Target: a band gap of 3.53 eV ± 0.02 eV for MgO (P4_2/mnm). Setting varied: thickness of a film with (100) faces. Method: r2SCAN+D4, run in VASP. The geometries come from a prior relaxation with PBE. The accessible settings are limited to 5.6, 8.3, 11.1 and 13.9 Å.

A first run at 8.3 Å yields 3.69 eV. The value is above the target, but one run cannot show the direction. At 11.1 Å the result is 3.57 eV. Not far enough yet. At 13.9 Å, further in the same direction, the result is 3.53 eV. At 13.9 Å the value is 3.53 eV, which meets the target of 3.53 eV. The search took three runs.